Matching a wanted density among crystals of space group Fm-3m

Among 10 crystals of space group Fm-3m, we search for one with a density of 2.6 g/cm³, within 0.5 g/cm³, calculating each candidate in turn with LDA in VASP.

For each candidate, the table lists the mean atomic mass, which is known beforehand.

```
candidate,mean atomic mass (u)
AgPt3,173
Cu3Sn,77
La3Mg,110
Ca3Mg,36
ZrHg3,173
Y3Mg,73
Rb3Hg,114
InSb3,120
Cs2AgSbBr6,97
ScAg3,92
```

Earlier results for crystals of space group Fm-3m show that those with a higher mean atomic mass mostly have a higher density as well. This trend guides the choice of candidates.

For Ca3Mg, the first candidate, the calculation returns 1.8 g/cm³. The result falls short. The next candidate, Cu3Sn, has a higher mean atomic mass of 77 u and yields 9.6 g/cm³. Too high. We turn to Y3Mg, whose mean atomic mass is lower at 73 u, and obtain 4.4 g/cm³. After three runs, the search ends without a match. The results so far and the rule that guides the search put the mean atomic mass of the wanted crystal between 36 u and 73 u, yet none of the untried candidates falls in that range. The closest result belongs to Ca3Mg, at 1.8 g/cm³.